**Finding the strain along [111] under uniaxial stress that gives BaTiO3 (cubic perovskite) the wanted density**

The task is to find out at which strain along [111] under uniaxial stress the density of BaTiO3 (cubic perovskite) equals 6.288 g/cm³, within 0.008 g/cm³, using calculations with PBEsol in the unnamed code. For this question, the runs are limited to -3.6, -2.4, -1.2 and 0 %. Other settings cannot be computed here.

For a start, we try 0 %, which gives 6.189 g/cm³.

The current result is too low. We can use what we know, namely that stretching a crystal usually lowers its density, to pick -1.2 % as the next setting. It gives 6.231 g/cm³.

With a straight line through the two latest results, we expect the target near -2.8 %. The nearest setting we have is -2.4 %, and there we get 6.273 g/cm³.

That was the right direction, but we are still short of the target. Going on to -3.6 % gives 6.314 g/cm³.

No setting hits the target of 6.288 g/cm³. It falls between the results for -3.6 % and -2.4 %, which sit next to each other, yet both miss by more than the tolerance. The nearest result comes from -2.4 %: 6.273 g/cm³. Drawing a straight line between the two gives an estimate of about -2.8 %.